## Solution: a crystal among crystals of space group R-3 with a set minimum direct gap

We search 12 crystals of space group R-3 for a minimum direct gap of 7.658 eV, allowing 0.200 eV. The candidates are calculated one after another with G0W0@PBE, using VASP. Before these calculations, the structures had been relaxed with PBEsol.

We already know the mean atomic mass of each candidate. The values are these:

```
candidate  mean atomic mass (u)
MgHfB2O6                  32.04
BaTiB2O6                  30.28
Na2MoSnO6                 35.66
Li2TaNbO6                 38.37
LiNbF6                    26.73
AlGaO3                    28.94
LaCuC2O6                  32.25
NaNbO3                    32.78
CaPbC2O6                  36.73
CaCdC2O6                  27.25
ZnPtF6                    46.81
NaAsF6                    26.49
```

For crystals of space group R-3, earlier results show that mean atomic mass and minimum direct gap mostly move in opposite directions: a higher mean atomic mass usually means a smaller minimum direct gap. The choice follows from this.

The search starts with LiNbF6, which gives 9.606 eV. To bring the value down, we pick a crystal whose mean atomic mass is higher: MgHfB2O6, at 32.04 u. The result is 7.686 eV. Since this result lies within the tolerance, this crystal is the one sought.